**Finding the share of K replaced by Na at which K3TaNb2O9 (Amm2) reached the volume per atom we wanted**

We used VASP 6.6.1 with r2SCAN to work out which share of K replaced by Na gave K3TaNb2O9 (Amm2) a volume per atom of 12.760 Å³, allowing 0.030 Å³ either way. Only the settings 0, 33.3, 66.7 and 100 % are admissible for the calculations.

The first run, at 0 %, gave 12.919 Å³. That first run, at the outermost setting, gave a value that was too high. Nothing lay past it, so we went the other way to 33.3 %, and the result was 12.739 Å³. So we had hit the target within the tolerance and stopped.